Objective: a strain normal to the plane of -0.69 % ± 0.10 % for ZnCd2Te2Se (P3m1), reached by adjusting the biaxial strain in the (10-10) plane. Method: Stillinger-Weber, run in LAMMPS 22 Jul 2025. Only -1.6, -0.8, +0.8 and +1.6 % are available as settings for the runs.

At -1.6 %, the first calculation yields 1.33 %.

The result so far is too high, and a crystal that is stretched in a plane usually gets thinner across it. On that basis the search continues with -0.8 %, which returns 0.66 %.

The last two runs, joined by a straight line, point to roughly +0.81 %. Run at +0.8 %: -0.65 %.

This agrees with the target within tolerance, which ends the search.